We look for the biaxial strain in the (001) plane that brings the density of FeNi2Pt3 (Pmmm) to 15.294 g/cm³, within 0.010 g/cm³, using PET-OMat-S calculations in UPET. Runs are possible only at the following settings: 0, +0.5, +1 and +1.5 %.

At 0 % the first run gives 15.476 g/cm³.

+0.5 % is chosen next, because the value is too high and stretching a crystal usually lowers its density. It gives 15.383 g/cm³.

Drawing a straight line through the last two results puts the target near +0.98 %. The run at +1 %, the nearest setting, gives 15.289 g/cm³.

The target 15.294 g/cm³ is met within the tolerance, and the search ends.